The goal is to find, among 12 crystals of space group Cm, one with a mean nearest-neighbour distance of 2.675 Å ± 0.030 Å. Each candidate is calculated with LDA in SIESTA. Known values of the mean atomic mass for the candidates:

```
candidate     mean atomic mass (u)
Hf2TiSnSe4S4                 80.64
YSc2InO6                     38.96
Ge3SnS4                      58.10
HfSi3Ge2N8                   37.15
RbGeI2Br                     98.36
CdPbSe2                     119.39
Ti4Pb2ClO9F                  47.31
Sc2InBiO6                    50.97
AlGa2InSb4                   96.04
TaW3S8                       82.41
Mg4TeSe2S                    51.85
Ga3InSbAs3                   83.81
```

In earlier results for crystals of space group Cm, the mean nearest-neighbour distance is mostly larger where the mean atomic mass is higher. The search relies on this within these crystals. We start with Ga3InSbAs3. Its mean nearest-neighbour distance comes out as 2.490 Å. Since the value is too low, we choose RbGeI2Br, whose mean atomic mass is higher at 98.36 u. The result is 2.941 Å. A straight line through the two latest results suggests a mean atomic mass of about 89.78 u. The next run is for AlGa2InSb4, at 96.04 u, and gives 2.657 Å. It is the crystal that was looked for, found after three runs.